# Searching crystals of space group Cm for a target mean nearest-neighbour distance

Using r2SCAN in the unnamed code, we calculate the mean nearest-neighbour distance of 15 crystals of space group Cm one after another until one reaches 2.63 Å within 0.03 Å. The following table gives the mean atomic mass of each candidate, available before the search.

| candidate | mean atomic mass (u) |
|---|---|
| AlInP2 | 51 |
| Al2Ga3InAs4P2 | 62 |
| Al2GaSb2P | 66 |
| Hf2Ti3MoN6 | 57 |
| GeSnSb2Te5 | 119 |
| Sc2AlGaO6 | 28 |
| AlInAuAs3 | 94 |
| Ga2SiGeO7 | 32 |
| Si9Ge2Sn | 43 |
| ZrTiPb2O6 | 65 |
| ZrTaV4 | 79 |
| AlGaIn2S6 | 52 |
| Mg4ZnHgSe2S4 | 54 |
| Cd2Sn2AsP3 | 79 |
| Mg4BeCdTe6 | 82 |

For crystals of space group Cm, earlier results link a higher mean atomic mass to a larger mean nearest-neighbour distance in most cases, which directs the search. We start with Sc2AlGaO6, whose mean nearest-neighbour distance comes out at 1.92 Å. To bring the value up, we select Mg4BeCdTe6, whose mean atomic mass of 82 u is higher, and obtain 2.66 Å. This crystal is the one sought, and the search ends.